**Selecting one of the crystals of space group P3m1 by its effective electron mass**

I want to find which of the 9 crystals of space group P3m1 reaches an effective electron mass of 0.33 mₑ, within 0.01 mₑ. To answer this I calculate one candidate at a time with PBEsol in SIESTA 5.4.2. The table below lists the band gap of each candidate from earlier calculations.

```json
[
  {"candidate": "MgZnCdSe3", "band gap (eV)": 1.119},
  {"candidate": "Hf2Ge3SnO9", "band gap (eV)": 2.499},
  {"candidate": "MgZnCdS3", "band gap (eV)": 1.787},
  {"candidate": "MgZnCdTe3", "band gap (eV)": 1.080},
  {"candidate": "ZrHfTiPb3O9", "band gap (eV)": 2.684},
  {"candidate": "MgZn2SeS2", "band gap (eV)": 1.924},
  {"candidate": "GePb2Te2S", "band gap (eV)": 0.499},
  {"candidate": "Zn6TeSe4S", "band gap (eV)": 0.357},
  {"candidate": "Cd6SeS5", "band gap (eV)": 0.825}
]
```

My choice follows a trend from earlier results for crystals of space group P3m1: a larger band gap mostly means a larger effective electron mass.

I began with MgZn2SeS2. Its effective electron mass comes out as 0.17 mₑ. The value lies below the target, which points to a larger band gap. The next candidate is ZrHfTiPb3O9, with 2.684 eV, and it yields 0.33 mₑ. That is within tolerance of the target, so this is the crystal the search was for.